Starting from 9 crystals of three elements, candidates were calculated one by one with r2SCAN+D3(BJ) in VASP to find one with a mean nearest-neighbour distance of 2.6189 Å, within 0.0600 Å.

The mean atomic mass of every candidate was already known and is listed below.

\begin{tabular}{lrr}
\hline
candidate & structure & mean atomic mass (u) \\
\hline
HfSn2S6 & P-3m1 & 67.6 \\
CsPbI3 & cubic perovskite & 144.2 \\
In8Se5S3 & P3m1 & 88.1 \\
Bi4TeSe & P-3m1 & 173.7 \\
In4Se3S3 & P2/m & 79.2 \\
SiGeS4 & I4\_1/a & 38.2 \\
GaCuCl4 & P2/m & 45.8 \\
InB5N6 & P-62m & 21.1 \\
InB5N6 & P3m1 & 21.1 \\
\hline
\end{tabular}

The choice of the next candidate was guided by earlier results for crystals of three elements: in these, a higher mean atomic mass was mostly found together with a larger mean nearest-neighbour distance. The search began with CsPbI3, whose mean nearest-neighbour distance came out as 3.4079 Å. The value exceeded the target, so the search moved to a lower mean atomic mass, taking In4Se3S3 (79.2 u). It gave 2.6145 Å. This crystal satisfied the target within the tolerance, and no further candidates were checked.